The goal is a minimum direct gap of 3.60 eV, within 0.07 eV, among 8 crystals with the rock-salt structure. We calculate candidates one by one with PBEsol in FLEUR MaX-R8.1. We take the structures from an earlier relaxation with HSE06.

Below, each candidate comes with its known mean atomic mass.

| candidate | mean atomic mass (u) |
|---|---|
| GaN | 41.87 |
| CaO | 28.04 |
| MgS | 28.18 |
| PbTe | 167.40 |
| TlCl | 119.91 |
| MgO | 20.15 |
| SrO | 51.81 |
| ZnO | 40.69 |

For crystals with the rock-salt structure, earlier results link a higher mean atomic mass to a smaller minimum direct gap in most cases, and we pick candidates accordingly.

1. Our first calculation, for CaO, yields 3.92 eV.
2. This is too high, so we move to a crystal with a higher mean atomic mass: GaN, with 41.87 u. It gives 2.91 eV.
3. From the last two points, a straight line gave about 32.42 u for the mean atomic mass at the target. MgS, with 28.18 u, was nearest among those left and gave 3.64 eV.

So this crystal is the one we look for, found after three runs.